### Formation energy across crystals that contain arsenic

This entry looks for a formation energy of -1.98 eV/atom, to within 0.05 eV/atom, among 13 crystals that contain arsenic, calculating one candidate at a time with PBE+U in VASP.

For guidance, the table gives the known mean atomic mass of every candidate.

| candidate | structure | mean atomic mass (u) |
|---|---|---|
| FeCu4As2O10 | P-1 | 36 |
| K2CoAs2O7 | P-42_1m | 33 |
| Co2CuAs2O8 | P1 | 35 |
| CoAgAsO4 | P2_1/c | 44 |
| Ca2Li5Eu2As5 | Cmcm | 57 |
| Cr3AsO7 | R3m | 31 |
| CaNi2As2O8 | R-3 | 33 |
| Al2Fe2As2O9 | Pbam | 31 |
| LiVAs2O7 | P2_1 | 29 |
| EuGa2As2 | P2/m | 88 |
| GdAuAs2 | Cmce | 126 |
| FeNiAs2O8 | Pc | 33 |
| Fe4As2O9 | P2_1/c | 34 |

Among crystals that contain arsenic, a higher mean atomic mass has mostly gone with a higher formation energy in earlier results, so the choice is made with that in mind.

Ca2Li5Eu2As5 is calculated first and gives -0.85 eV/atom. Too high. Next is LiVAs2O7, which has a lower mean atomic mass (29 u), giving -2.04 eV/atom. Since this falls short, a candidate with a higher mean atomic mass is chosen: K2CoAs2O7 (33 u), which returns -1.89 eV/atom. The result lies above the target, so the search moves to a lower mean atomic mass. Cr3AsO7, at 31 u, gives -1.95 eV/atom. This is the crystal we were looking for, so the search stops here.